## Adjusting biaxial strain in the (10-10) plane to reach a chosen mean nearest-neighbour distance in Ti2MnNiO6 (R3)

This search looks for the biaxial strain in the (10-10) plane at which Ti2MnNiO6 (R3) reaches a mean nearest-neighbour distance of 1.897 Å, within 0.001 Å. I ran the calculations with PBE in the unnamed plane-wave code. Calculations can be carried out at -3, -2, -1 and 0 % and at no other setting.

Starting point: 0 %, result 1.912 Å.

The value so far is too high. Since stretching a crystal usually moves its atoms apart, I moved to -2 %, which gave 1.902 Å.

From a straight line through the last two runs I expected the target near -3.0 %. The run at -3 %, the nearest setting, gave 1.897 Å.

The result lies within the tolerance of the target, so no further runs are needed.